The question is which of 12 crystals that contain sulfur has an effective hole mass of 0.25 mₑ, within 0.04 mₑ. The effective hole mass is calculated for one candidate at a time with GLLB-SC in GPAW 26.7.0. The crystal structures had previously been relaxed with PBE.

The following table lists the candidates together with their minimum direct gap, taken from earlier calculations.

| candidate | minimum direct gap (eV) |
|---|---|
| Cd3PbSe2S2 (Pm) | 2.157 |
| YTlS2 (R-3m) | 3.930 |
| Ge3TeSeS (P3m1) | 0.982 |
| Zn4TeSe2S (I-4) | 2.080 |
| ScTlS2 (P6_3/mmc) | 3.038 |
| Mg3Zn2Be3S8 (C2/m) | 3.211 |
| Mg2Zn2SeS3 (P3m1) | 3.106 |
| Na5AuSO2 (P4/mmm) | 4.827 |
| TiSn3TeS7 (R3m) | 0.682 |
| Zn3SeS2 (P3m1) | 2.560 |
| Ge2SeS (Pmm2) | 0.328 |
| NaS (P-62m) | 2.921 |

For crystals that contain sulfur, previous calculations indicate that the effective hole mass is mostly larger where the minimum direct gap is larger. The candidates are selected on this basis. For Mg2Zn2SeS3, the first candidate, the calculation gives 0.49 mₑ. The value lies above the target. Choosing a smaller minimum direct gap, the next candidate is Zn3SeS2 at 2.560 eV, giving 0.38 mₑ. Joining the two most recent results by a straight line indicates a minimum direct gap of about 1.915 eV. Among those left, Zn4TeSe2S (2.080 eV) lies nearest and gives 0.28 mₑ. This is the crystal that was looked for, and the search stops here.